This search looked for the share of As replaced by Sb that brought the lattice parameter c of AlTlAsP (P3m1) to 6.7701 Å, with a tolerance of 0.0100 Å, using PBEsol in VASP 6.6.1. The workflow allowed runs at 0, 33.3, 66.7 and 100 % and at no other settings.

The search began at 33.3 %, which gave 6.8470 Å. As the value exceeded the target and one run could not show the direction, a second run was made at 0 %. It returned 6.7641 Å. This was within the tolerance of the target, and the search ended after two runs. An interpolation between the runs placed the exact value of 6.7701 Å at about 2.4 %.